### Finding the pressure that gives SiGe (P3m1) the wanted lattice parameter a

Here the target is a lattice parameter a of 3.840 Å for SiGe (P3m1), within 0.004 Å, and the quantity we vary is the pressure. Calculations are done with HSE06 in the unnamed code. Keep in mind that calculations are available only at 0, 1.5, 3, 4.5 and 6 GPa, so the answer has to be one of these settings.

The calculation at 0 GPa comes out at 3.919 Å.

So far the result is too high. Recall that pressure usually shortens the lattice parameters. Following that, we try 1.5 GPa next and obtain 3.897 Å.

A straight line through the last two runs reaches the target at about 5.4 GPa. The nearest available setting is 6 GPa, which gives 3.839 Å.

That is within the tolerance, which ends the search after three runs.